Selecting a crystal from the films with (11-20) faces by its electron affinity

Among 15 films with (11-20) faces, we searched for one with an electron affinity of 4.3 eV, within 0.1 eV, calculating one candidate at a time with the unnamed plane-wave code at the HSE06 level. Structural relaxation preceded these calculations and was done with r2SCAN.

The band gap of each candidate is known from earlier calculations and is listed in the following table.

| candidate | crystal structure | film | band gap (eV) |
|---|---|---|---|
| Zn3Hg2SeS4(11-20) | R3m | 7.9 Å | 2.3 |
| Zn5Te4Se(11-20) | R3m | 8.5 Å | 2.7 |
| Si2GeSn(11-20) | R3m | 6.2 Å, H-capped | 2.1 |
| NaCoO2(11-20) | R-3m | 7.2 Å | 2.3 |
| CuGeAsSe(11-20) | R3m | 7.9 Å | 0.9 |
| Hg3TeS2(11-20) | P3m1 | 6.6 Å | 1.5 |
| LaYO3(11-20) | P-3m1 | 7.5 Å | 3.9 |
| Si6GeC(11-20) | R3m | 3.7 Å | 1.1 |
| ScInN2(11-20) | R-3m | 8.2 Å | 0.9 |
| GaInAs2(11-20) | R3m | 10.4 Å | 1.4 |
| GaAlN2(11-20) | R3m | 7.8 Å | 3.1 |
| KYS2(11-20) | R-3m | 8.1 Å | 3.5 |
| LiNbO2(11-20) | P6_3/mmc | 7.2 Å | 1.0 |
| AlGa2In2Sb5(11-20) | R3m | 9.0 Å | 1.3 |
| MgZn2N2(11-20) | P-3m1 | 8.3 Å | 1.1 |

For films with (11-20) faces, earlier results indicate that the electron affinity is mostly smaller where the band gap is larger. We use this to guide the choice.

Calculated first, LaYO3(11-20) has an electron affinity of 1.1 eV. With the result below the target, we turned to CuGeAsSe(11-20), whose band gap of 0.9 eV is smaller, and found 4.6 eV. As the result is too high, Si6GeC(11-20) was taken next because of its larger band gap, 1.1 eV, and it gives 4.3 eV. This crystal is therefore the one that was looked for, and the search ends after three runs.